Here the question is which of 8 crystals of three elements gives a maximum zone-centre phonon frequency without LO shift of 102.5 cm⁻¹. A deviation of 10.0 cm⁻¹ is allowed. The maximum zone-centre phonon frequency without LO shift is calculated candidate by candidate, using PET-MAD-S 1.6 in UPET 0.3.1.

The table lists the mean atomic mass of each candidate. These values are already known.

\begin{tabular}{lr}
\hline
candidate & mean atomic mass (u) \\
\hline
Si4Ge5Sn (I-4) & 59.4 \\
YSc2N3 (P-3m1) & 36.8 \\
In6BiSb (P-6m2) & 127.5 \\
NaAlTe2 (I-42d) & 76.3 \\
BiSbSe4 (P-6m2) & 107.8 \\
InCuSn (R-3m) & 99.0 \\
NaAsTe2 (P4/mbm) & 88.3 \\
TiTaAl6 (Cmmm) & 48.8 \\
\hline
\end{tabular}

For crystals of three elements, earlier results link two properties. When the mean atomic mass is higher, the maximum zone-centre phonon frequency without LO shift is mostly lower. The search follows this trend.

Start with NaAlTe2. The calculation gives 329.7 cm⁻¹. That is too high. So the next crystal should have a higher mean atomic mass. The choice is BiSbSe4, with a mean atomic mass of 107.8 u. It gives 193.5 cm⁻¹. This lies above the target. A higher mean atomic mass should help. In6BiSb is taken next, with a mean atomic mass of 127.5 u. The result is 102.7 cm⁻¹. The value lies within the tolerance. The crystal we wanted has been found.